## A set electron affinity sought among sheets that contain selenium

Of 8 sheets that contain selenium, one was sought with an electron affinity of 4.912 eV, within 0.030 eV. The electron affinity was calculated candidate by candidate, using PBEsol+D3 in GPAW. Before these runs, the structures had been relaxed using PBE+D3(BJ).

For each candidate the band gap had been calculated before. The table gives these values.

| candidate | form | band gap (eV) |
|---|---|---|
| In2SeS | 2 layers | 1.07 |
| Sb2Te2Se | single layer | 0.70 |
| Ga3SeS2 | 2 layers | 1.71 |
| InSe | 3 layers | 1.29 |
| Bi2TeSe2 | 2 layers | 0.63 |
| GaInSe2 | 4 layers | 0.61 |
| Sb2Se3 | single layer | 0.79 |
| InBiSe3 | single layer | 0.58 |

Among sheets that contain selenium, a larger band gap had mostly gone with a smaller electron affinity in earlier results. The search was steered by this. The search began with Ga3SeS2. Result: 4.022 eV. Below target, so the search went to Sb2Se3, whose band gap of 0.79 eV is smaller. Result: 4.250 eV. To bring the value up toward the target, a smaller band gap was tried: InBiSe3, at 0.58 eV, which gave 5.144 eV. From a straight line through the last two points, the target lay at a band gap of about 0.63 eV. Bi2TeSe2, at 0.63 eV, was the closest match left, and it gave 4.899 eV. The value fell within the tolerance, so the search ended with this crystal.